# Finding the share of Se replaced by S at which AlAgSe2 (I-42d) reaches a target formation energy

The aim here is to find the share of Se replaced by S at which the formation energy of AlAgSe2 (I-42d) equals −0.7134 eV/atom to within 0.0090 eV/atom. The calculations use MS2 as implemented in VASP 6.6.1. Calculations are available only at 0, 25, 50, 75 and 100 %.

The search starts at 0 %, where the result is −0.6341 eV/atom. A value that is too high at the extreme setting of the range leaves only one direction open. The search continued with 25 % and obtained −0.6761 eV/atom. A straight line through the last two runs reaches the target at about 47 %. The nearest available setting is 50 %, which gives −0.7180 eV/atom. The result is close enough to −0.7134 eV/atom to lie within the tolerance, so the search stops here.